Which of 9 crystals of space group P-43m that contain selenium has a maximum zone-centre phonon frequency without LO shift of 176 cm⁻¹, within 4 cm⁻¹? The maximum zone-centre phonon frequency without LO shift is calculated for one candidate at a time, with PBEsol in VASP 6.6.1. The candidates and their known mean atomic mass are as follows.

| candidate | mean atomic mass (u) |
|---|---|
| Na3LuCdSe4 | 74.7 |
| Cs4SeS4 | 82.1 |
| Hg4TeSe3 | 145.9 |
| Rb4ZrSe4 | 83.2 |
| Mn4Se3S | 61.1 |
| Zn4TeSe3 | 78.3 |
| Mg3HgSe4 | 73.7 |
| MgCd3Se4 | 84.7 |
| BaNa3LuSe4 | 77.5 |

Earlier results for crystals of space group P-43m that contain selenium show that those with a higher mean atomic mass mostly have a lower maximum zone-centre phonon frequency without LO shift. This guides the choice of the next candidate. For Cs4SeS4, taken first, the result is 280 cm⁻¹. The result exceeds the target. The next candidate therefore has a higher mean atomic mass: Hg4TeSe3 (145.9 u), which gives 162 cm⁻¹. The value is below the target, which points to a lower mean atomic mass. Accordingly, MgCd3Se4 (mean atomic mass 84.7 u) is calculated and gives 275 cm⁻¹. The rule guiding the search and the values computed so far both point to a mean atomic mass from 84.7 u to 145.9 u. Every candidate not yet tried lies outside this interval. The search therefore ends after three runs, with Hg4TeSe3 closest at 162 cm⁻¹.